# The minimum direct gap of WMoO6 (Pm) as a function of strain along [010] under uniaxial stress

This section determines the strain along [010] under uniaxial stress at which WMoO6 (Pm) attains a minimum direct gap of 2.12 eV, within 0.02 eV, using rVV10 calculations carried out in the unnamed code. Calculations are available at -2.4, -1.2, 0, +1.2 and +2.4 % and at no other settings.

A first calculation is made at 0 % and returns 2.38 eV. With only one value, and that one above the target, the direction of the next step is not yet known. A run at -2.4 % is therefore added, giving 2.59 eV.

Drawing a straight line through the two latest points, one expects the target at roughly +3.0 %. At +2.4 %, the nearest setting available, the calculation gives 2.11 eV. This lies within the tolerance of the target, and the search ends after three runs.